Which of 11 crystals of two elements has a maximum zone-centre phonon frequency without LO shift of 221.9 cm⁻¹, within 8.0 cm⁻¹? We calculate the maximum zone-centre phonon frequency without LO shift for one candidate at a time with PBEsol in VASP 6.6.1.

Earlier calculations give the mean nearest-neighbour distance for every candidate. These values are collected in the following table.

| candidate | mean nearest-neighbour distance (Å) |
|---|---|
| Zn3Sn (Cu3Au type) | 2.91 |
| Cu2Rh (CdI2 type) | 2.54 |
| Cu3P (P6_3/mmc) | 2.30 |
| AlCd (Fd-3m) | 2.95 |
| ThC (rock salt) | 2.65 |
| NaZn2 (cubic Laves) | 2.82 |
| Si7C (P-4m2) | 2.21 |
| LaIn3 (Cu3Au type) | 3.33 |
| Ni3Sb (Cu3Au type) | 2.60 |
| NiP (Cmcm) | 2.27 |
| MnPd (P4/mmm) | 2.67 |

Earlier results for crystals of two elements suggest a rule. Those with a larger mean nearest-neighbour distance mostly show a lower maximum zone-centre phonon frequency without LO shift, and this steers the choice.

We start with LaIn3 and obtain a maximum zone-centre phonon frequency without LO shift of 145.5 cm⁻¹. The value is too low. AlCd, with a smaller mean nearest-neighbour distance of 2.95 Å, comes next and gives 163.5 cm⁻¹. The result falls short of the target. We pick a crystal with a smaller mean nearest-neighbour distance, NaZn2 at 2.82 Å, and obtain 200.7 cm⁻¹. A straight line through the last two results puts the target at a mean nearest-neighbour distance of about 2.75 Å. Of those left, MnPd comes nearest (2.67 Å), and it gives 222.2 cm⁻¹. This crystal meets the target of 221.9 cm⁻¹, and the search stops here.